This search finds the pressure that gives AlB5N6 (P3m1) a lattice parameter a of 2.655 Å, within 0.001 Å. Each run is a PET-OMat-S calculation in UPET 0.3.1. Calculations are available only at 0, 3, 6 and 9 GPa.

The first run, at 3 GPa, gives 2.647 Å.

The current value is too low, and pressure usually shortens the lattice parameters. This points to 0 GPa as the next setting. It gives 2.655 Å.

That result meets the target of 2.655 Å within the tolerance. The search stops after two runs.